# Biaxial strain in the (0001) plane needed to reach a target density for Si4GeC5 (P3m1)

At which biaxial strain in the (0001) plane does the density of Si4GeC5 (P3m1) reach 3.854 g/cm³, within 0.005 g/cm³? Calculations with PBEsol in VASP answer this. At settings other than -0.5, 0, +0.5 and +1 %, no runs can be done.

Starting at 0 % yields 3.820 g/cm³.

It is known that stretching a crystal usually lowers its density. With the current value too low, that points to −0.5 %, and the run there gives 3.853 g/cm³.

This falls within the tolerance, so the search for 3.854 g/cm³ ends with two runs.